Suppose a mean nearest-neighbour distance of 2.49 Å is required, within 0.01 Å. Which of 9 crystals that contain gallium provides it? We calculate candidates one at a time, using Quantum ESPRESSO with vdW-DF3-opt1. We start from the mean atomic mass, which is known for all candidates:

```
candidate,structure,mean atomic mass (u)
Al3GaOs2,C2,88.5
AlGa3Bi3As,Pmm2,117.3
GaInAsN,Pmc2_1,68.4
AgGaS2,P3m1,60.4
GaAlP2,I-42d,39.7
GaIn6Sb7,R3,115.1
Al3GaRu2,C2,58.8
AlGa3Bi3P,Pmm2,111.8
GaAlAs2,I-42d,61.6
```

Here we rely on earlier results for crystals that contain gallium, in which a higher mean atomic mass mostly goes together with a larger mean nearest-neighbour distance.

Starting with GaInAsN, the calculation gives a mean nearest-neighbour distance of 2.15 Å. To bring the value up, the next candidate has a higher mean atomic mass: AlGa3Bi3As (117.3 u). It returns 2.65 Å. Too high, then. Next is Al3GaOs2, whose mean atomic mass of 88.5 u is lower, and it yields 2.58 Å. In this exercise the search finds no crystal. The results so far, read with the guiding rule, narrow the mean atomic mass of the wanted crystal to the range from 68.4 u to 88.5 u. No untried candidate has a value in that range. The best result, 2.58 Å, belongs to Al3GaOs2.